Suppose we need a surface energy of 3.4 J/m², within 0.1 J/m², and have 10 films with (10-10) faces to choose from. Using PET-MAD-S 1.6 in UPET, we calculate the surface energy of one candidate after another. The table below lists the mean nearest-neighbour distance of every candidate, taken from earlier calculations.

```
candidate        crystal structure    film  mean nearest-neighbour distance (Å)
NbVC2(10-10)                  R-3m   5.3 Å                                 1.96
CdTe(10-10)               wurtzite  11.9 Å                                 2.79
HgS(10-10)                wurtzite   3.7 Å                                 2.47
Ti3Be2Ga(10-10)              P-3m1   3.7 Å                                 2.39
CdPbS2(10-10)                 R-3m   5.8 Å                                 2.57
CdS(10-10)                  P6_3mc   3.6 Å                                 2.45
PbSnS2(10-10)                 R-3m   5.9 Å                                 2.64
ZnHgSe2(10-10)              P6_3mc   7.2 Å                                 2.46
Al6Cu2Ru(10-10)              P-3m1  14.1 Å                                 2.46
Cd3TeSe2(10-10)             P6_3mc   7.6 Å                                 2.63
```

Earlier results for films with (10-10) faces show that those with a larger mean nearest-neighbour distance mostly have a lower surface energy. We use this to guide the choice. We start with Cd3TeSe2(10-10). Its surface energy comes out as 0.3 J/m². Since the value is too low, the next candidate has a smaller mean nearest-neighbour distance: NbVC2(10-10) with 1.96 Å, giving 3.4 J/m². So this is the crystal we wanted, found after two runs.